# Screening films that contain silicon for a given ionisation energy

Question: which of 10 films that contain silicon has an ionisation energy of 8.113 eV, within 0.100 eV? The ionisation energy is calculated with PBEsol in GPAW 26.7.0 with local orbitals, one candidate at a time. The band gap of each candidate is known from earlier calculations. The table lists them.

```
candidate            crystal structure                   film  band gap (eV)
SiO2(100)                       Pna2_1                  5.1 Å          6.187
SiGeSn(100)                       Imm2        4.1 Å, H-capped          1.887
Zn2Si2Sb2AsP(11-20)                  –  8 Å, P at the surface          0.398
SiSnC(11-20)                      P3m1                  3.6 Å          1.062
SiS2(110)                        I-42d                 11.4 Å          2.408
SiGeO4(010)                         Pc                 21.2 Å          3.074
SiC(10-10)                      P6_3mc        8.0 Å, H-capped          2.721
Si2Ge3C(11-20)                    P3m1                  3.7 Å          0.433
TiSiO4(100)                       Cmmm                 12.5 Å          1.108
Si2CN4(010)                     P2_1/m                  4.1 Å          0.638
```

Among films that contain silicon, those with a larger band gap mostly have a higher ionisation energy. The search uses this.

First candidate: SiGeO4(010), with 7.697 eV.

This is too low. The next candidate is SiO2(100), whose band gap is larger, at 6.187 eV. It gives 8.177 eV.

This is the one that was looked for, with the target of 8.113 eV met.